Density of states near the Fermi level as a selection criterion for crystals that contain lead

The aim is to identify which of 14 crystals that contain lead has a density of states near the Fermi level of 0.26 states/eV per atom within 0.02 states/eV per atom. Candidates are calculated one after another with rSCAN in VASP. Prior to these calculations, all structures were relaxed with PBE. The mean atomic mass of each candidate is already known and is listed in the following table.

\begin{tabular}{lrr}
\hline
candidate & structure & mean atomic mass (u) \\
\hline
GePb3C6 & Cm & 77 \\
Ni3SnPbS2 & R-3m & 81 \\
Pb4As & I4/mmm & 181 \\
GePb2C & R3m & 125 \\
HgPbTe2 & R-3m & 166 \\
ZrPbBiN & P3m1 & 130 \\
NbFePb2O6 & Amm2 & 66 \\
HgPbBiAs & R3m & 173 \\
Ge2SnPb2 & R3m & 136 \\
Zn3Ni3Pb2 & Pmm2 & 98 \\
TiCuPbO4 & I4mm & 55 \\
TaFePb2O6 & Pmm2 & 75 \\
PbBi3 & Cm & 209 \\
Pb4P & I4/mmm & 172 \\
\hline
\end{tabular}

For crystals that contain lead, it is known from earlier results that a higher mean atomic mass is mostly accompanied by a higher density of states near the Fermi level. This trend is used to select the next candidate. For Zn3Ni3Pb2, the first candidate, the calculated density of states near the Fermi level is 0.55 states/eV per atom. A lower mean atomic mass is sought in the next candidate because the last result lies above the target. This leads to TiCuPbO4, with 55 u, which gives 0.13 states/eV per atom. From the last two results, a linear estimate points to a mean atomic mass of roughly 68 u. Among those left, NbFePb2O6 is closest with 66 u. It returns 0.09 states/eV per atom. The calculation of NbFePb2O6 does not follow the rule of thumb, as the result moved away from the target. Other factors besides the mean atomic mass are thus involved, and the search continues. A higher mean atomic mass is sought in the next candidate because the last result lies below the target. This leads to GePb3C6, with 77 u, which gives 0.26 states/eV per atom. With this result inside the tolerance, the crystal is identified as the one sought, after four runs.